Which of 10 point defects in crystals that contain oxygen has a change in volume per atom of 5.165 %, within 0.200 %? The candidates are calculated one by one with PBEsol+D3 in SIESTA.

For each candidate, the distance to the site's neighbours has been obtained in earlier calculations. These values are as follows.

```
candidate  crystal structure                                                             defect  mean distance to neighbours (Å)
Si2GeSnO8               Cmm2                                                            12.5% H                             2.04
MgZnO2                Pmn2_1                      25% Al, +2% biaxial strain in the (001) plane                             1.83
AlInCdO4                Imma                                         Sb-doped, cell of 28 atoms                             2.21
SrCaAu4O8                I-4                                                           6.25% Cl                             2.34
ZnO                 wurtzite                                                              25% N                             1.94
MgZn4O5                I-4m2                                                           12.5% Al                             1.81
Bi2SeO2               I4/mmm                                                             25% Ga                             1.93
LiO                 P6_3/mmc                                          K-doped, cell of 32 atoms                             2.28
Ba2PbO4               I4/mmm                                                              5% Cl                             2.57
SiO2                   I-42d  Ga-doped, +1% biaxial strain in the (001) plane, cell of 24 atoms                             1.83
```

For point defects in crystals that contain oxygen, earlier results indicate that the change in volume per atom is mostly larger where the distance to the site's neighbours is larger. The choice of the next candidate follows this.

For Bi2SeO2 with 25% Ga, the first candidate, the calculated change in volume per atom is −3.438 %.

The result lies below the target. Moving to a larger distance to the site's neighbours, the next candidate is Ba2PbO4 with 5% Cl, at 2.57 Å, and it gives 5.235 %.

The result matches the target of 5.165 %, so this is the crystal that was looked for.